### Search of crystals of space group F-43m for a given maximum zone-centre phonon frequency without LO shift

Search across 9 crystals of space group F-43m. Target maximum zone-centre phonon frequency without LO shift: 634.8 cm⁻¹ ± 30.0 cm⁻¹. Each candidate is run with SevenNet-l3i5 in SevenNet.

Mean nearest-neighbour distance of the candidates, from earlier calculations:

```
candidate   mean nearest-neighbour distance (Å)
Zn4SiSnO8                                1.9006
CsLiCrO4                                 1.9608
TiNbCo4                                  2.4950
CsLiMoO4                                 2.0649
CuAuPtSn                                 2.8071
CsLiWO4                                  2.0808
CoNi2Mo                                  2.4983
SrLiZrNbO6                               2.1916
MgZrZnRu                                 2.8102
```

Earlier results on crystals of space group F-43m show a trend: where mean nearest-neighbour distance is larger, maximum zone-centre phonon frequency without LO shift is mostly lower. Candidates are chosen with this in mind.

1. CsLiWO4 is run first and gives 923.5 cm⁻¹.
2. The result is above target, so TiNbCo4, with a larger mean nearest-neighbour distance of 2.4950 Å, is next. It gives 321.2 cm⁻¹.
3. A straight line through the last two results puts the target at a mean nearest-neighbour distance of about 2.2793 Å. Closest remaining: SrLiZrNbO6 (2.1916 Å), giving 874.9 cm⁻¹.

After three runs, the search stops here. The trend in the results and the search rule place the wanted mean nearest-neighbour distance between 2.1916 Å and 2.4950 Å, and no untried crystal has a value there. The nearest was SrLiZrNbO6's, at 874.9 cm⁻¹.